# Determination of the share of Ni replaced by Rh yielding a specified density for AlNi (CsCl type)

Calculations with PET-OMAD-S in UPET 0.3.1 were used to find the share of Ni replaced by Rh at which AlNi (CsCl type) attains a density of 7.7 g/cm³, within 0.1 g/cm³. Runs are restricted to the settings 0, 25, 50, 75 and 100 %.

The first run, at 25 %, gave 6.6 g/cm³.

As the value was too low and the direction of change was not yet known, a second run was made at 75 %. It gave 7.7 g/cm³.

The value agrees with the target of 7.7 g/cm³ within the tolerance, and the search was therefore stopped after two runs.